Out of 10 films with (100) faces, one with an electron affinity of 4.179 eV is sought, within 0.100 eV. Each candidate is calculated in turn with revTPSS in VASP 6.6.1. The structures were relaxed with a different method, PBE, before these calculations.

Earlier calculations give the band gap for each candidate, as listed below.

```json
[
  {"candidate": "HfGeO4(100)", "crystal structure": "Cmmm", "film": "9.8 Å", "band gap (eV)": 0.68},
  {"candidate": "ZrO2(100)", "crystal structure": "P4_2/nmc", "film": "5.4 Å", "band gap (eV)": 2.80},
  {"candidate": "AlInSbN3(100)", "crystal structure": "–", "film": "10 Å, Sb at the surface", "band gap (eV)": 1.87},
  {"candidate": "SiO2(100)", "crystal structure": "P4_12_12", "film": "12.7 Å", "band gap (eV)": 2.49},
  {"candidate": "GeSe2(100)", "crystal structure": "Fdd2", "film": "12.7 Å", "band gap (eV)": 1.27},
  {"candidate": "Al5AsP4(100)", "crystal structure": "I-4", "film": "17.6 Å", "band gap (eV)": 0.61},
  {"candidate": "HfO2(100)", "crystal structure": "P4_2/nmc", "film": "9.0 Å", "band gap (eV)": 3.28},
  {"candidate": "GaInP2(100)", "crystal structure": "Pmn2_1", "film": "8.1 Å", "band gap (eV)": 1.80},
  {"candidate": "AlIn2N3(100)", "crystal structure": "–", "film": "10 Å, In at the surface", "band gap (eV)": 0.81},
  {"candidate": "Al3As2N(100)", "crystal structure": "I-4m2", "film": "7.5 Å", "band gap (eV)": 0.58}
]
```

The search relies on a trend seen in earlier results for films with (100) faces. Those with a larger band gap mostly have a smaller electron affinity. First comes GaInP2(100), with an electron affinity of 3.654 eV. Since the value is too low, AlIn2N3(100) is chosen next for its smaller band gap, 0.81 eV. It gives 4.328 eV. A straight line through the last two results puts the target at a band gap of about 1.03 eV. Of the remaining candidates, GeSe2(100) comes nearest, with 1.27 eV, and gives 4.223 eV. This crystal is the one that was looked for, and the search ends after three runs.